## On locating a prescribed minimum direct gap among films that contain selenium

It is asked which of 8 films that contain selenium has a minimum direct gap of 1.879 eV, within 0.050 eV. The minimum direct gap is calculated with PBE in VASP for one candidate at a time.

For each candidate, the mean nearest-neighbour distance has already been calculated. The values are given below.

| candidate | crystal structure | film | mean nearest-neighbour distance (Å) |
|---|---|---|---|
| MgHg2SeS2(11-20) | P3m1 | 8.5 Å | 2.491 |
| CsRbAu2Se2(010) | Amm2 | 14.3 Å | 2.822 |
| ZnBeSe2(110) | I-42d | 3.9 Å | 2.218 |
| NaSbSeS(11-20) | R3m | 6.1 Å | 2.595 |
| Bi2Sb2Te3Se3(010) | Cm | 6.3 Å | 2.732 |
| Ge2SnTe2Se(11-20) | P3m1 | 4.2 Å | 2.734 |
| Mg2TeSe(001) | – | 12 Å, Se at the surface | 2.721 |
| MgCdSe2(11-20) | P3m1 | 8.6 Å | 2.570 |

Earlier results for films that contain selenium show that those with a larger mean nearest-neighbour distance mostly have a smaller minimum direct gap. This is used to guide the choice of candidates.

The first candidate is Mg2TeSe(001), for which a minimum direct gap of 1.091 eV is obtained. A crystal with a smaller mean nearest-neighbour distance is needed because the last value is too low. The choice falls on MgHg2SeS2(11-20) (mean nearest-neighbour distance 2.491 Å), which gives 1.242 eV. The value is too low. The next candidate is therefore ZnBeSe2(110), whose mean nearest-neighbour distance is smaller, at 2.218 Å, and for which 3.095 eV is obtained. For a target of 1.879 eV, the results and the rule of the search point to a mean nearest-neighbour distance between 2.218 Å and 2.491 Å. None of the candidates not yet computed has a mean nearest-neighbour distance in this range, and the search was therefore concluded after three runs. The closest result was that of MgHg2SeS2(11-20), at 1.242 eV.